Selecting among antimony-doped crystals by their changes in volume per atom

Which of 13 antimony-doped crystals reaches a change in volume per atom of 3.96 % within 0.10 %? I address this with MACE-MPA-0 calculations in MACE, one candidate after another. Earlier calculations give the distance to the site's neighbours for each candidate, as summarised below.

| candidate | crystal structure | defect | mean distance to neighbours (Å) |
|---|---|---|---|
| CdCuAgSiS4 | I-4 | Sb-doped, cell of 32 atoms | 2.628 |
| AlGaBi2 | Cm | Sb-doped, cell of 24 atoms | 2.709 |
| ZrTi2NbSi8 | Cm | Sb-doped, cell of 48 atoms | 2.666 |
| Si9Ge | R3m | Sb-doped, cell of 40 atoms | 2.574 |
| KFeS2 | C2/c | Sb-doped, cell of 32 atoms | 2.442 |
| AlGaInP3 | Imm2 | Sb-doped, cell of 30 atoms | 2.691 |
| YHSe | P-6m2 | Sb-doped, cell of 24 atoms | 3.041 |
| CoNi2Si6 | Immm | Sb-doped, cell of 36 atoms | 2.462 |
| Mg5ZnO6 | P2/m | Sb-doped, cell of 48 atoms | 2.288 |
| SiO2 | P6_322 | Sb-doped, cell of 36 atoms | 1.999 |
| BaNb4O6 | P4/mmm | Sb-doped, cell of 33 atoms | 2.211 |
| Ge15Sn | P3m1 | Sb-doped, cell of 48 atoms | 2.658 |
| TiSi2SnO8 | Immm | Sb-doped, cell of 36 atoms | 2.007 |

Among antimony-doped crystals, a larger distance to the site's neighbours has mostly gone with a smaller change in volume per atom in earlier results, and I rely on this to choose among the candidates.

A first calculation for Sb-doped CoNi2Si6 yields 2.17 %. The value lies below the target, so I select Sb-doped TiSi2SnO8, with a smaller distance to the site's neighbours of 2.007 Å. I find 4.01 %. The value agrees with 3.96 % within the tolerance, so this crystal is the answer to the search.